This record covers a search among 11 crystals of space group Pm that contain sulfur for an effective electron mass of 0.33 mₑ within 0.02 mₑ. The effective electron mass of each candidate was calculated individually, using rVV10 in the unnamed plane-wave code.

From earlier calculations, the minimum direct gap was available for every candidate:

| candidate | minimum direct gap (eV) |
|---|---|
| Ge2Pb2TeSe2S | 0.495 |
| Cu2C2SN2O | 2.267 |
| As3PS6 | 0.454 |
| CdSn5S6 | 0.820 |
| Ag2C2SN2O | 2.188 |
| WMo3S12 | 0.980 |
| Au2C2SN2O | 1.761 |
| Mo4Te3Se4S | 0.786 |
| Y2Bi2Te3S3 | 0.577 |
| Na2C2SN2O | 3.807 |
| Bi4Se3S3 | 1.064 |

Previous results for crystals of space group Pm that contain sulfur had shown that a larger minimum direct gap was mostly accompanied by a larger effective electron mass, and the next pick was based on this. Y2Bi2Te3S3 was calculated first. Its effective electron mass came out at 0.37 mₑ. The value was above the target. Ge2Pb2TeSe2S followed, with a smaller minimum direct gap of 0.495 eV, and yielded 0.35 mₑ. The result met the target of 0.33 mₑ within the tolerance, so this was the crystal being sought.